Which of 15 crystals of space group P4/nmm has a density of 7.428 g/cm³, within 0.200 g/cm³? To answer this, the density was calculated one candidate at a time using PBE in GPAW 26.7.0.

The table below lists the known mean atomic mass of all the candidates.

| candidate | mean atomic mass (u) |
|---|---|
| LaGa2Pd2 | 98 |
| ZrPdP2 | 65 |
| NbNiSi | 60 |
| NbAsO5 | 35 |
| SrAgSeCl | 77 |
| LiMgP | 21 |
| CsLiBr2 | 75 |
| YPt2Si2 | 107 |
| SrAgSeBr | 89 |
| TiRuGe | 74 |
| SrRuN2 | 54 |
| Mn2Sb | 77 |
| PbClF | 87 |
| SrAlP | 49 |
| CaMnSi | 41 |

Among crystals of space group P4/nmm, previous results suggest that when the mean atomic mass is higher, the density is mostly higher too, so this relation was used to select candidates.

1. Starting with ZrPdP2, the density comes out as 6.701 g/cm³.
2. Because the last result is too low, TiRuGe was taken next, as its mean atomic mass of 74 u is higher, and the calculation gives 7.520 g/cm³.

This meets the target: TiRuGe gives 7.520 g/cm³, after two runs in total.